In this search, the setting that changes is the thickness of a film with (100) faces, and the goal is an ionisation energy of 8.584 eV for SiO2 (rutile), within 0.020 eV. All runs use PBE in VASP. Only the following settings can be computed: 4.2, 6.4, 8.5 and 10.6 Å.

A first calculation at 8.5 Å yields 8.639 eV. Since the result lies above the target and one run says nothing about the trend, a second run follows at 4.2 Å. The result is 8.894 eV.

That step moved the result away from the target. Turning around, we try 10.6 Å and get 8.582 eV. With this, the target of 8.584 eV is met within the tolerance, and no further runs are needed.